Among 11 crystals of space group R3m that contain tin, a crystal with a mean nearest-neighbour distance of 2.388 Å ± 0.030 Å is sought. Candidates are calculated one by one with PBEsol in VASP 6.6.1. For all candidates the mean atomic mass is available in advance, as listed below.

```
candidate	mean atomic mass (u)
YTaNi2Sn2	104.11
Sn4SeS7	64.85
NbSn2B	85.28
MgAu2Sn2Pb	143.81
Sn4Te3Se	117.08
CdSnAsN	80.01
GeSn3Te4	117.39
Si8GeSn	41.60
Co3Sn2SeO	72.74
Ni3Ag3Sn2	92.14
Cs2SnBr3Cl3	81.18
```

In earlier results for crystals of space group R3m that contain tin, mean atomic mass and mean nearest-neighbour distance mostly rise together, with a higher mean atomic mass corresponding to a larger mean nearest-neighbour distance. Candidates are chosen accordingly.

Sn4SeS7 is taken first. Result: 2.583 Å. Above target, so the next choice is Si8GeSn, with a lower mean atomic mass of 41.60 u. It yields 2.378 Å. With a deviation from 2.388 Å inside the tolerance, this crystal is the one sought.